In this example we search 11 films with (100) faces that contain nickel for a work function of 4.45 eV, allowing 0.06 eV, and we calculate the work function of one candidate at a time with r2SCAN in the unnamed code.

Earlier calculations provide the mean nearest-neighbour distance for each of the candidates, and we collect these values in the table that follows.

```
candidate      crystal structure    film  mean nearest-neighbour distance (Å)
YNi2Ge2(100)              I4/mmm   8.1 Å                                 2.43
VNi2(100)                   Immm   3.7 Å                                 2.35
CoNi2Si6(100)             I4/mmm   5.7 Å                                 2.29
La2InNi2(100)             P4/mbm  11.3 Å                                 2.68
CoNiSi2(100)                P2_1   8.8 Å                                 2.25
NbAl5Ni2(100)             I4/mmm   3.9 Å                                 2.43
Ni2Cu5(100)                 C2/m   4.1 Å                                 2.40
Ni2B(100)                 I4/mcm   5.0 Å                                 1.96
KNi2Se2(100)              I4/mmm   5.8 Å                                 2.48
Y2Ni2Ge(100)                Immm   8.2 Å                                 2.56
NiPdSi2(100)              Pmn2_1  11.9 Å                                 2.30
```

Our choice is guided by earlier results for films with (100) faces that contain nickel, in which a larger mean nearest-neighbour distance mostly went along with a smaller work function.

We start with Y2Ni2Ge(100), whose work function comes out as 3.46 eV.

As the last result is too low, we pick NiPdSi2(100), whose mean nearest-neighbour distance of 2.30 Å is smaller, and find 4.73 eV.

A straight line through the last two results puts the target at a mean nearest-neighbour distance of about 2.36 Å. Of the crystals left, VNi2(100) comes nearest, with 2.35 Å, and it gives 4.49 eV.

Since this is within the tolerance of the target, this crystal is the one we were looking for.